We want to know at which biaxial strain in the (100) plane the volume per atom of Sc2Ge2O7 (C2/m) reaches 12.61 Å³, within 0.04 Å³. We answer this with PBEsol calculations in the unnamed code. Runs are available at -3, -1.5, 0, +1.5 and +3 % and at no other settings.

Starting at −3 %, we get a result of 12.04 Å³. The value obtained so far is too low. Since stretching a crystal usually gives it more volume, the next run uses 0 %, which gives 12.42 Å³. Fitting a straight line through the last two runs, we expect the target near +1.5 %. The closest setting available is +1.5 %, and there the result is 12.59 Å³. The result is close enough to the target of 12.61 Å³, and no further runs are needed.